At which share of Pt replaced by Pd does the formation energy of Pt2Ge (P-62m) come to -0.526 eV/atom, within 0.002 eV/atom? Calculations with r2SCAN, performed in GPAW, are used to answer this. Only the following settings can be evaluated: 0, 33.3, 66.7, 83.3 and 100 %.

The search begins at 33.3 %, which gives -0.467 eV/atom. The value is too high, and one run alone does not indicate the direction of change. A second run at 83.3 % gives -0.522 eV/atom. The direction was correct but the step too short. Continuing to 100 % gives -0.527 eV/atom. This satisfies the tolerance, and the search is concluded. Interpolated between the runs, the setting for exactly -0.526 eV/atom is about 96.7 %.